How the band gap of Sr2HfTiO6 (I4/m) depends on biaxial strain in the (001) plane

I ran revPBE in SIESTA 5.4.2 to find the biaxial strain in the (001) plane at which Sr2HfTiO6 (I4/m) reaches a band gap of 2.566 eV. The tolerance was 0.020 eV. The crystal structures had been relaxed beforehand with PBEsol, a different method from the one used here. The runs are limited to -3, -1.5, 0, +1.5 and +3 %.

At -1.5 %, the first result is 2.898 eV. This is too high. I needed a second point to see the direction. At -3 % I get 2.975 eV. The result moved away from the target. The next run, at 0 % on the other side, gives 2.782 eV. A linear estimate through the last two runs points to about +3.4 %. +3 % is the nearest setting available, and it gives 2.554 eV. That is within the tolerance, so the search stops here.

Here are all the runs, in the order I made them.

| strain (%) | band gap (eV) |
|---|---|
| -1.5 | 2.898 |
| -3 | 2.975 |
| 0 | 2.782 |
| 3 | 2.554 |